The ionisation energy of BaS (rock salt) should come to 3.839 eV, within 0.010 eV. The thickness of a film with (110) faces that achieves this is sought with PBEsol in Quantum ESPRESSO 7.5. Runs are possible only at 6.7, 11.2, 15.7 and 20.2 Å.

A first calculation at 11.2 Å returns 3.748 eV. Below target. A second run at 6.7 Å is needed to see the direction, and it gives 3.503 eV.

The step made things worse. So the next run goes the opposite way, to 15.7 Å, and returns 3.834 eV. Close enough to 3.839 eV. The search stops after three runs.